The aim here is to find the strain along [1-100] under uniaxial stress at which the volume per atom of LiAlO2 (R-3m) reaches 8.006 Å³ within 0.005 Å³, using rigid-ion Morse calculations in LAMMPS 22 Jul 2025. Runs are available at 0, +0.8, +1.6 and +2.4 % and at no other settings, which means the setting in question can only be one of these.

The first run, at 0 %, gives 7.945 Å³. It is known that stretching a crystal usually gives it more volume. With the current value too low, this pointed the search toward +0.8 %, and the run there gave 7.975 Å³. A straight line through the last two runs reaches the target at about +1.63 %, so the nearest available setting, +1.6 %, is taken next and gives 8.006 Å³. This satisfies the tolerance, and the search is complete.